Which of 13 crystals that contain iron has a density of 6.558 g/cm³, within 0.300 g/cm³? I calculated the density with PBEsol in VASP 6.6.1, one candidate at a time. I started from the known mean atomic mass of each candidate:

| candidate | structure | mean atomic mass (u) |
|---|---|---|
| Ba2NbFeO6 | Fm-3m | 51.9 |
| Ti4FeRe3 | Im-3m | 100.7 |
| ZnFeCuMo | P4mm | 70.2 |
| Fe2Co5Cu3 | P3m1 | 59.7 |
| YAl8Fe4 | I4/mmm | 40.6 |
| FeMo | Cmme | 75.9 |
| Ta3NbFe12 | Im-3m | 81.6 |
| FeCo6RuSi8 | R3 | 45.9 |
| FeCo2Pt | P-6m2 | 92.2 |
| Li4Fe3CoS8 | R-3m | 31.9 |
| Fe2CoIr | Cmmm | 90.7 |
| Ba2TaFeO6 | P4/mmm | 60.7 |
| Fe2O3 | R-3c | 31.9 |

Earlier results offer a useful hint for crystals that contain iron. Those with a higher mean atomic mass mostly also have a higher density, so I chose with that in mind.

First up is ZnFeCuMo, with a density of 9.088 g/cm³.

The value is too high, so the next candidate has a lower mean atomic mass: Ba2NbFeO6, at 51.9 u, giving 6.582 g/cm³.

This is the crystal I was looking for, and the search ends after two runs.